Which of the cadmium-doped crystals that contain sulfur has the wanted change in volume per atom

Which of 13 cadmium-doped crystals that contain sulfur has a change in volume per atom of 1.012 %, within 0.100 %? Calculations in VASP with PBE answer this, one candidate after another.

Earlier calculations give the distance to the site's neighbours of each candidate. The table lists them.

| candidate | crystal structure | defect | mean distance to neighbours (Å) |
|---|---|---|---|
| KZrCuS3 | Cmcm | Cd-doped, cell of 36 atoms | 2.479 |
| ZnS | R3m | Cd-doped, cell of 36 atoms | 2.526 |
| AlGaCu2S4 | I-4 | Cd-doped, cell of 32 atoms | 2.507 |
| AlAgS2 | I-42d | Cd-doped, cell of 32 atoms | 2.527 |
| Li2S | antifluorite | Cd-doped, cell of 48 atoms | 2.729 |
| Zn6Te5S | Cm | Cd-doped, cell of 36 atoms | 2.825 |
| Zn6SeS5 | P3m1 | Cd-doped, cell of 36 atoms | 2.534 |
| Tl2SnAs2S6 | P-3 | Cd-doped, cell of 33 atoms | 2.570 |
| Cu2S3O12 | R-3 | Cd-doped, cell of 34 atoms | 2.301 |
| NaMo3S3 | P6_3/m | Cd-doped, cell of 28 atoms | 3.368 |
| AlInS3 | R3c | Cd-doped, cell of 30 atoms | 2.690 |
| Zn2Hg2SeS3 | P3m1 | Cd-doped, cell of 48 atoms | 2.621 |
| CuAgS | Cmcm | Cd-doped, cell of 24 atoms | 2.499 |

Earlier results for cadmium-doped crystals that contain sulfur show a pattern. Those with a larger distance to the site's neighbours mostly have a smaller change in volume per atom. This guides our choice among them. The first candidate is Cd-doped AlAgS2. Its change in volume per atom comes out at 1.886 %. The result is too high. The search moves to a larger distance to the site's neighbours. The next candidate is Cd-doped AlInS3, at 2.690 Å. It yields 0.031 %. A linear estimate suggests a distance to the site's neighbours of about 2.604 Å. No remaining candidate is closer to this than Cd-doped Zn2Hg2SeS3, at 2.621 Å. The calculation gives 0.993 %. This value is close enough to 1.012 %. The search is complete after three runs.